Finding the biaxial strain in the (001) plane that gives TiAlCo2 (P4/mmm) a chosen mean nearest-neighbour distance

We want the biaxial strain in the (001) plane at which TiAlCo2 (P4/mmm) has a mean nearest-neighbour distance of 2.5402 Å, give or take 0.0010 Å, and find it with PBE in Quantum ESPRESSO 7.5. We can run calculations at -1, 0, +1 and +2 % and at no other settings.

At 0 %, the first value obtained is 2.5320 Å. The current value is too low. It is known that stretching a crystal usually moves its atoms apart, so +2 % is the sensible next step. The run at +2 % gives 2.5442 Å. A straight line through the last two runs reaches the target at about +1.3 %. The nearest available setting is +1 %, which gives 2.5408 Å. This meets the target of 2.5402 Å within the tolerance, so no further runs are needed.

Summary of runs, earliest first:

| strain (%) | mean nearest-neighbour distance (Å) |
|---|---|
| 0 | 2.5320 |
| 2 | 2.5442 |
| 1 | 2.5408 |